Finding the shear strain between [110] and [001] that gives GaN (zinc blende) the wanted band gap

Here's the question: at which shear strain between [110] and [001] does the band gap of GaN (zinc blende) reach 1.518 eV, to within 0.009 eV? We answer it with PBEsol calculations in the unnamed code. Here the choice is fixed in advance: a run is possible at 0, +1.5, +3 and +4.5 % and at no other setting.

Our first run is at +1.5 %, and it returns 1.648 eV. That's too high, and from one run we can't tell which way to move, so the next run is at +3 %. It gives 1.586 eV. A straight line through the last two runs hits the target at about +4.6 %. The nearest available setting is +4.5 %, and there we get 1.517 eV. That is within the tolerance, so we stop.